# Finding the biaxial strain in the (001) plane that gives GaAlP2 (Cm) a target density

We ask at which biaxial strain in the (001) plane the density of GaAlP2 (Cm) reaches 3.08 g/cm³, within 0.01 g/cm³. We answer this with PBE calculations in CP2K. Calculations are available only at -0.8, 0, +0.8 and +1.6 %.

Our first run uses 0 % and returns 3.14 g/cm³. The current result is too high. It is known that stretching a crystal usually lowers its density. This points to +0.8 %, which yields 3.11 g/cm³. The last two runs define a straight line. This line meets the target at about +1.60 %. We use +1.6 %, the nearest available setting, and obtain 3.08 g/cm³. This agrees with the target within the tolerance, and the search ends.